We look for the crystal among 14 crystals that contain cadmium whose longitudinal speed of sound is 3.576 km/s, within 0.090 km/s, and calculate the longitudinal speed of sound of one candidate at a time with AM05 in SIESTA.

Earlier calculations give the volume per atom of each candidate, as the table below lists.

| candidate | structure | volume per atom (Å³) |
|---|---|---|
| MgCd2Se3 | P6_3mc | 28.41 |
| Cd2SeS | P-4m2 | 26.34 |
| InCd2AgSe4 | I-42m | 28.12 |
| ZnCdSn2O6 | R3 | 12.34 |
| SrCd | CsCl type | 31.48 |
| Zn2CdHgS4 | Cm | 22.52 |
| CdS | wurtzite | 25.33 |
| CdCuS2 | P3m1 | 20.80 |
| Ga2CdO4 | I-4 | 14.47 |
| CdSe | wurtzite | 29.05 |
| MgCdO2 | P3m1 | 14.35 |
| MgCd2Te3 | P6_3mc | 34.95 |
| NaCd3 | Cu3Au type | 21.92 |
| Cd3SeS2 | Imm2 | 25.79 |

Earlier results indicate that, within crystals that contain cadmium, the longitudinal speed of sound is mostly lower where the volume per atom is larger. This trend guides the selection.

For the first candidate, MgCdO2, the calculation gives 5.428 km/s. That is too high, so the next candidate has a larger volume per atom: CdSe, at 29.05 Å³. It gives 3.559 km/s. This matches the target of 3.576 km/s, and the search stops after two runs.